We want the volume per atom of InHF2 (P4/mmm) to come to 15.54 Å³, within 0.03 Å³, and ask which biaxial strain in the (001) plane achieves this. The answer comes from PBEsol calculations in Quantum ESPRESSO. Only the settings -2.4, -1.6, -0.8 and 0 % are open to calculation, and no values in between can be tried.

The first run, at 0 %, gives 16.22 Å³.

So far the value is too high. Physics gives a clear hint here: stretching a crystal usually gives it more volume. Following that hint, we move to -0.8 % and obtain 16.00 Å³.

A linear estimate from the last two runs puts the target near -2.47 %. The nearest setting we can use is -2.4 %, and it gives 15.55 Å³.

This is within the tolerance, and the search ends here after three runs.